## Tuning the mean nearest-neighbour distance of CdSe (wurtzite) by biaxial strain in the (11-20) plane

The target is a mean nearest-neighbour distance of 2.6697 Å for CdSe (wurtzite), with a tolerance of 0.0009 Å. The setting varied is the biaxial strain in the (11-20) plane. Each run uses PET-OMat-S in UPET. Only the settings -1.5, -1, -0.5 and 0 % were available for the runs.

We begin at 0 %. The result is 2.6869 Å. The value obtained so far is too high. Since stretching a crystal usually moves its atoms apart, the search moves to -0.5 %. This run gives 2.6807 Å. Fitting a straight line to the last two runs points to about -1.39 %. We take -1.5 % as the nearest option. The result is 2.6696 Å. This is close enough to the target value of 2.6697 Å. The search therefore ends.

For reference, every run from this screening is given below. The rows follow the order of execution.

| strain (%) | mean nearest-neighbour distance (Å) |
|---|---|
| 0 | 2.6869 |
| -0.5 | 2.6807 |
| -1.5 | 2.6696 |